The strain along [11-20] under uniaxial stress at which the minimum direct gap of AlN (NiAs type) reaches 4.870 eV, within 0.010 eV, is sought here by calculations with PBE in VASP. The settings considered here are restricted to -0.75, 0, +0.75 and +1.5 %.

Starting at 0 %, the calculation gives 4.844 eV.

Since the value is too low and the direction of change is not yet known, a second calculation is carried out at +0.75 %, yielding 4.766 eV.

The change moved the value away from the target. A run on the opposite side, at -0.75 %, yields 4.876 eV.

The search ends at -0.75 %, which gives 4.876 eV and satisfies the target, after three runs.